# LaTe (rock salt) and pressure: a step-by-step search for a wanted product of resistivity and mean free path

This search asks which pressure gives LaTe (rock salt) a product of resistivity and mean free path of 13.588 ×10⁻¹⁶ Ω m², with a tolerance of 0.030 ×10⁻¹⁶ Ω m². The answer comes from a series of calculations with PBE in VASP 6.6.1. Only 0, 1.5, 3 and 4.5 GPa are available as settings for the runs, and any answer must be chosen from among them.

Our first calculation, at 0 GPa, yields 14.127 ×10⁻¹⁶ Ω m². Since the first run sat at the edge of the available settings and its value was too high, all remaining candidates lie on one side. Of these, 3 GPa comes next, and it gives 13.582 ×10⁻¹⁶ Ω m². That result is close enough to the target, 13.588 ×10⁻¹⁶ Ω m², and the search ends after two runs.